Which of 8 crystals of space group R-3m has a density of 7.14 g/cm³, within 0.30 g/cm³? We calculate the density with PET-MAD-S 1.6 in UPET, one candidate at a time.

Each candidate comes with a known mean atomic mass, shown in this table.

```
candidate  mean atomic mass (u)
ZrNb4C2N3                 52.89
YGa4N5                    43.78
TiV                       49.40
Al4CuPt                   61.09
Ta6NbC7                   90.19
ZrHf4N5                   87.52
HfZn3Ga3                  83.40
ZrNbO4                    41.35
```

Earlier results for crystals of space group R-3m show that those with a higher mean atomic mass mostly have a higher density. We use this to guide the choice.

Our first run is for ZrNbO4, which gives 6.47 g/cm³. The result is below the target. We therefore pick a crystal with a higher mean atomic mass, YGa4N5 (43.78 u), and get 7.00 g/cm³. That meets the target of 7.14 g/cm³ within the tolerance, so this is the crystal we wanted.